To find the thickness of a film with (100) faces that brings the density of states near the Fermi level of HfTiN (Cmmm) to 0.728 states/eV per atom (tolerance 0.007 states/eV per atom), we ran a series of revPBE calculations in SIESTA 5.4.2. Structural relaxation had been carried out beforehand with PBEsol. Only the settings 3.5, 7, 10.4 and 13.9 Å are accessible in the present set of runs.

At 7 Å, the initial calculation yields 0.707 states/eV per atom. This is too low. Since one run does not show which direction to take, a second run was made at 3.5 Å, giving 0.727 states/eV per atom. The result agrees with the target of 0.728 states/eV per atom within the tolerance, so the search stopped here.